This memo reports a search among 8 crystals of space group I-4m2 for one with an effective electron mass of 0.191 mₑ, to within 0.007 mₑ. Candidates are calculated one after another with PBE+D3(BJ) using CP2K. Earlier calculations give the band gap for every candidate, as listed below.

\begin{tabular}{lr}
\hline
candidate & band gap (eV) \\
\hline
Ga2InB2N5 & 1.6 \\
Ga2InN3 & 0.6 \\
Al2GaAs3 & 1.3 \\
Al5Sb3As2 & 0.9 \\
Cd5TeSe2S2 & 0.5 \\
AlIn2P3 & 1.3 \\
Cd2PbSe3 & 0.9 \\
Mg5TeSe2S2 & 1.8 \\
\hline
\end{tabular}

For crystals of space group I-4m2, earlier results link a larger band gap to a larger effective electron mass in most cases. The choice of candidates follows that trend. Starting with Cd5TeSe2S2 gives an effective electron mass of 0.066 mₑ. Too low. Moving to a larger band gap, the next candidate is Al2GaAs3 (1.3 eV), which gives 0.094 mₑ. Next, Mg5TeSe2S2, picked for its larger band gap of 1.8 eV because the last value was too low. It returns 0.192 mₑ. Target of 0.191 mₑ met. This crystal is the one the search was after.